Among 10 crystals that contain titanium, which one reaches a longitudinal speed of sound of 8.383 km/s, within 0.200 km/s? Calculations with r2SCAN in VASP 6.6.1 go through them one at a time. The table below shows each candidate's volume per atom, as found in earlier calculations.

| candidate | structure | volume per atom (Å³) |
|---|---|---|
| TiGe2O6 | C2 | 15.083 |
| TiGa | P4/mmm | 15.496 |
| Ti4C3N | Pm-3m | 9.977 |
| TiNbN2 | Pmm2 | 10.320 |
| TiO2 | P6_222 | 19.791 |
| SrTiO3 | cubic perovskite | 11.985 |
| TiAlRu2 | Heusler | 13.886 |
| TiNbC2 | P4/mmm | 10.852 |
| MgTiN2 | I-42d | 12.474 |
| Sc7Ti | P-6m2 | 23.788 |

The choice is guided by a trend seen earlier for crystals that contain titanium: those with a larger volume per atom tend to have a lower longitudinal speed of sound. We start with Ti4C3N. Its longitudinal speed of sound comes out at 10.507 km/s. Too high, so the next pick has a larger volume per atom. That is TiGe2O6, at 15.083 Å³, and it comes out at 3.601 km/s. The last two results, taken on a straight line, suggest a volume per atom of roughly 11.547 Å³. Nearest to that among the rest is SrTiO3 (11.985 Å³), giving 8.304 km/s. That matches 8.383 km/s closely enough, so this crystal is the one.